## Searching films with (100) faces for a target ionisation energy

The question here is which of 13 films with (100) faces has an ionisation energy of 8.5 eV, to within 0.1 eV. We calculate the ionisation energy for one candidate at a time with HSEsol in VASP 6.6.1. The crystal structures were relaxed beforehand with PBE.

Earlier calculations provide the band gap for every candidate, shown here.

\begin{tabular}{lrrr}
\hline
candidate & crystal structure & film & band gap (eV) \\
\hline
TiO2(100) & – & 9 Å, O at the surface & 3.9 \\
HfO2(100) & P4\_2/nmc & 9.0 Å & 4.5 \\
ZrO2(100) & P4\_2/nmc & 9.1 Å & 4.3 \\
Ga4InAs5(100) & Imm2 & 8.3 Å & 1.7 \\
AlB2N3(100) & Imm2 & 5.5 Å & 3.9 \\
In2SbAs(100) & Pmn2\_1 & 9.1 Å & 1.3 \\
HfNF(100) & Pmn2\_1 & 6.6 Å & 3.2 \\
Si2Ge3Sn(100) & I-4m2 & 4.1 Å, H-capped & 2.1 \\
HfTiO4(100) & Pmn2\_1 & 7.8 Å & 5.5 \\
ZrGeO4(100) & I-4m2 & 5.8 Å & 4.1 \\
PdPtS2(100) & P2/m & 9.2 Å & 1.1 \\
GaIn2N3(100) & I-4m2 & 6.9 Å & 1.4 \\
InTe(100) & I4/mcm & 4.3 Å & 1.1 \\
\hline
\end{tabular}

In earlier work on films with (100) faces, the ionisation energy has generally been higher where the band gap is larger, so we pick candidates with that in mind.

For GaIn2N3(100), the first candidate, the calculated ionisation energy is 6.1 eV. The value falls short of the target, which points to a larger band gap. The next candidate is HfO2(100), with 4.5 eV, giving 6.1 eV. The result is too low. Choosing a larger band gap, we take HfTiO4(100), whose band gap is 5.5 eV, and get 8.5 eV. That matches the target of 8.5 eV, and the search stops after three runs.